Screening crystals of space group R-3m by effective electron mass

Question: which of these 13 crystals of space group R-3m reaches an effective electron mass of 0.118 mₑ, within 0.010 mₑ? We answer it with PBEsol in the unnamed plane-wave code, one candidate per run. Here is the band gap for each candidate, taken from earlier calculations.

```
candidate   band gap (eV)
NaAlO2               4.92
Pb8Te4SeS3           0.40
Si3Ge3N8             1.65
K5CuSb2              0.85
ZrSi5N8              1.50
HfSn3O8              1.13
Zr4SiO10             2.48
BaHgSe2              1.79
ScGaIn2N4            1.17
NaAsSe2              0.70
Sn2SeS3              0.63
Ge3Sn3N8             0.90
Si5PbN8              0.96
```

We use a trend from earlier results. In crystals of space group R-3m, a larger band gap usually comes with a larger effective electron mass.

The first candidate is Sn2SeS3. The calculation gives 0.387 mₑ. The value is above the target. So the next crystal should have a smaller band gap. Pb8Te4SeS3 has 0.40 eV, and it gives 0.121 mₑ. This is the crystal we were looking for.